Search over biaxial strain in the (100) plane for a wanted volume per atom of BaCaSb4 (Pm)

The aim was to find the biaxial strain in the (100) plane at which the volume per atom of BaCaSb4 (Pm) reached 30.41 Å³, within 0.05 Å³. Calculations with PET-OMAD-S in UPET were used to answer this. Calculations could be carried out only at -3, -2, -1 and 0 %.

The first run, at 0 %, gave 30.77 Å³. The run left the value too high. As stretching a crystal usually gives it more volume, the setting was moved to −1 %, and the result was 30.44 Å³. This value was accepted as within the tolerance, which ended the search.